The objective was a density of 2.28 g/cm³, within 0.09 g/cm³, from one of 12 crystals that contain sodium. Candidates were calculated one after another in VASP 6.6.1 with PBE. The mean atomic mass was known for each candidate in advance:

```
candidate                   mean atomic mass (u)
NaB4 (P4mm)                                 13.2
NaAl2O3 (P4mm)                              20.8
NaI (Imm2)                                  74.9
NaH2 (P-6m2)                                 8.3
NaAl (rock salt)                            25.0
Na2Ru (P4/nmm)                              49.0
Na4SeS (P4/mmm)                             33.8
NaGaF2 (P-3m1)                              32.7
NaTiPt3 (cubic perovskite)                 131.2
NaH (WC type)                               12.0
NaYC (P4/mmm)                               41.3
NaH (Pmmn)                                  12.0
```

The candidates were ordered using a trend found in earlier results for crystals that contain sodium: those with a higher mean atomic mass mostly had a higher density.

The first candidate was NaB4, with a density of 1.77 g/cm³. To bring the value up, a higher mean atomic mass was needed. NaAl2O3, at 20.8 u, was calculated and returned 2.22 g/cm³. This crystal matched the requirement, and the search ended after two runs.